Among 12 films with (001) faces, we searched for one with an ionisation energy of 5.89 eV, within 0.10 eV, calculating the ionisation energy with PBEsol in the unnamed plane-wave code for one candidate at a time.

Prior calculations supplied the mean nearest-neighbour distance for the candidates, which is tabulated as follows.

| candidate | crystal structure | film | mean nearest-neighbour distance (Å) |
|---|---|---|---|
| SrNiO2(001) | Cmcm | 7.4 Å | 2.001 |
| Li2O(001) | Pnma | 11.7 Å | 1.901 |
| LiAlO2(001) | P4_12_12 | 14.1 Å | 1.776 |
| Li2SO4(001) | P2_1/c | 7.9 Å | 1.602 |
| ZrHfO4(001) | P-42_1m | 12.9 Å | 1.996 |
| ZrO2(001) | Pnma | 4.8 Å | 1.995 |
| MgO(001) | rock salt | 12.6 Å | 2.100 |
| InSb(001) | Pa-3 | 11.9 Å | 2.792 |
| GeO2(001) | P4_12_12 | 10.8 Å | 1.728 |
| NiWO4(001) | P2/c | 7.3 Å | 1.843 |
| Th2CeO6(001) | Immm | 17.5 Å | 2.324 |
| LiBr(001) | rock salt | 8.1 Å | 2.642 |

The selection relied on a trend observed earlier for films with (001) faces: where the mean nearest-neighbour distance was larger, the ionisation energy was mostly lower. The first candidate was Th2CeO6(001), with a calculated ionisation energy of 4.51 eV. The result fell short of the target, so a candidate with a smaller mean nearest-neighbour distance was calculated next. For ZrO2(001), with 1.995 Å, the result was 5.95 eV. This value fell within the tolerance, so the crystal was accepted and the search was concluded.